### A target elastic constant C33 among crystals that contain carbon

Among 14 crystals that contain carbon, we look for an elastic constant C33 of 146.92 GPa, within 20.00 GPa. Calculations with PET-MAD-S 1.6 in UPET 0.3.1 handle one candidate at a time.

Earlier calculations already give the formation energy of each candidate. The table below lists them.

| candidate | formation energy (eV/atom) |
|---|---|
| Hf2GeSnC2 (P3m1) | 0.08 |
| Ta2Nb3C5 (R-3m) | -0.71 |
| Si2Ge2PbC (P3m1) | 0.35 |
| NaIn2TlC2 (P-6m2) | 0.76 |
| Ge4C (I-4m2) | 0.41 |
| ScTaC2 (R-3m) | -0.84 |
| Ti3Ta3Al2C4 (P-3m1) | -0.83 |
| TiMo3CN3 (P3m1) | -0.74 |
| TiMoC (I-4m2) | -0.48 |
| SiSn3C (R3m) | 0.59 |
| In7CCl12 (R-3) | -0.88 |
| TaNb2C3 (P-3m1) | -0.71 |
| Lu6ZnPbC2 (P4/mmm) | -0.60 |
| ZrHf2C2N (P3m1) | -1.45 |

Past calculations on crystals that contain carbon point to a trend. A higher formation energy mostly comes with a lower elastic constant C33. This guides the choice of candidates. The first candidate is Ta2Nb3C5. Its elastic constant C33 comes out at 344.65 GPa. This is above the target. A candidate with a higher formation energy should help, and Hf2GeSnC2 has one, at 0.08 eV/atom. Its result is 185.72 GPa. A linear estimate from the last two results points to a formation energy near 0.27 eV/atom. The closest remaining candidate is Si2Ge2PbC, with 0.35 eV/atom. Its result is 161.74 GPa. It lies within the tolerance, so this is the crystal that was sought. The search took three runs.